Aim: find which of 9 crystals of space group Imm2 that contain nitrogen reaches a bulk modulus of 239.5 GPa, give or take 7.0 GPa. Method PET-MAD-S 1.6, program UPET 0.3.1, one crystal at a time. For each candidate the formation energy is already known from earlier calculations, as follows.

```
candidate   formation energy (eV/atom)
Hf3Ge3N8                        -0.857
Al2Ga2InN5                      -0.910
Ga5P4N                          -0.439
TaNb2CN2                        -1.031
Al4GaP4N                        -0.677
ZrHfTi3N5                       -1.935
Ti2MoCN2                        -1.235
Ti3MoN2                         -1.250
Sc2AlGaN4                       -1.435
```

For crystals of space group Imm2 that contain nitrogen, earlier results suggest that the bulk modulus is mostly lower where the formation energy is higher. I pick candidates on that basis. I start with Sc2AlGaN4: 208.3 GPa. Below target, so I go to ZrHfTi3N5, with a lower formation energy of -1.935 eV/atom, and get 235.4 GPa. This is the crystal I was looking for, and the search ends after two runs.